# Searching gold-doped crystals for a given substitution energy

Among 16 gold-doped crystals, we are looking for one with a substitution energy of 5.8 eV, within 0.2 eV. We compute the substitution energy for one crystal after another, using PBEsol in VASP. Earlier calculations give us the distance to the site's neighbours of every candidate, as listed here:

| candidate | crystal structure | defect | mean distance to neighbours (Å) |
|---|---|---|---|
| HgPt3 | Cu3Au type | Au-doped, cell of 32 atoms | 2.81 |
| NiPtIr2Si4 | Pm | Au-doped, cell of 32 atoms | 2.63 |
| Pt2Si | I4/mmm | Au-doped, cell of 24 atoms | 2.72 |
| HfNi5 | F-43m | Au-doped, cell of 24 atoms | 2.80 |
| Al2CuPt | P4mm | Au-doped, cell of 32 atoms | 2.74 |
| Nb3Ir | Pm-3n | Au-doped, cell of 32 atoms | 2.90 |
| Mg4ZnO5 | R-3m | Au-doped, cell of 40 atoms | 2.29 |
| SiC | P6_3mc | Au-doped, cell of 32 atoms | 2.12 |
| Rh | fcc | Au-doped, cell of 27 atoms | 2.72 |
| Al2CoAg | P4/mmm | Au-doped, −3% biaxial strain in the (001) plane, cell of 32 atoms | 2.82 |
| FeAl2O4 | spinel | Au-doped, cell of 28 atoms | 2.15 |
| PdTe | NiAs type | Au-doped, cell of 32 atoms | 2.85 |
| TaAlNiAg | F-43m | Au-doped, cell of 32 atoms | 2.78 |
| Co2NiS4 | spinel | Au-doped, cell of 28 atoms | 2.33 |
| PtN2 | Pa-3 | Au-doped, cell of 24 atoms | 2.15 |
| MgCd3S4 | R3m | Au-doped, cell of 32 atoms | 2.47 |

Earlier results for gold-doped crystals show that those with a larger distance to the site's neighbours mostly have a lower substitution energy, and we use this to guide the choice.

Our first choice is Au-doped HfNi5, and we get −0.7 eV. With the value below the target, Au-doped SiC is tried next for its smaller distance to the site's neighbours of 2.12 Å. The result is 5.8 eV. That settles it: this is the crystal we were looking for, found after two runs.